### Tuning the effective hole mass of Si4SnC5 (I-4m2) by shear strain between [100] and [001]

Question: at which shear strain between [100] and [001] does the effective hole mass of Si4SnC5 (I-4m2) come to 0.795 mₑ, within 0.002 mₑ? I answer it with GFN1-xTB calculations in tblite. I can only run the calculation at 0, +1.8, +3.6 and +5.4 %.

I begin with 0 % and get 0.791 mₑ. Since the first run sat at an extreme setting and gave too low a value, only one direction is left to search. The next run used +1.8 %. It gave 0.800 mₑ. The results for 0 % and +1.8 % lie on either side of 0.795 mₑ, and these two settings are neighbours. Both are outside the tolerance, so the search stops here. 0 % comes closest, with 0.791 mₑ. A linear estimate gives +0.8 % for the target.